## Screening crystals that contain rubidium for bulk modulus

Which of 8 crystals that contain rubidium has a bulk modulus of 13.49 GPa, within 2.00 GPa? Candidates are calculated one after another with PET-MAD-S 1.6 in UPET. Known values of the formation energy from earlier calculations are collected for all candidates here.

| candidate | structure | formation energy (eV/atom) |
|---|---|---|
| Rb2KAu3Sb2 | R-3m | −0.5257 |
| RbMgF3 | cubic perovskite | −3.5665 |
| Cs3Rb2Cl5 | P4/mmm | −2.2429 |
| CsRbMg2F6 | P4/mmm | −3.5199 |
| CsRb3Au4 | Im-3m | −0.2965 |
| Rb2CdI3Cl | Immm | −1.5436 |
| Rb2SI3Br3 | R3m | −0.9366 |
| Rb2LiRhF6 | P-3m1 | −2.6648 |

Among crystals that contain rubidium, a higher formation energy has mostly gone with a lower bulk modulus in earlier results, and the search uses this to choose. For CsRbMg2F6, the first candidate, the calculation gives 73.92 GPa. Since the result exceeds the target, Rb2KAu3Sb2 follows, its formation energy being higher at −0.5257 eV/atom. The result is 21.63 GPa. Too high a value calls for a higher formation energy. The candidate CsRb3Au4, with −0.2965 eV/atom, is calculated next and gives 13.51 GPa. The search ends here, since this crystal meets the target of 13.49 GPa.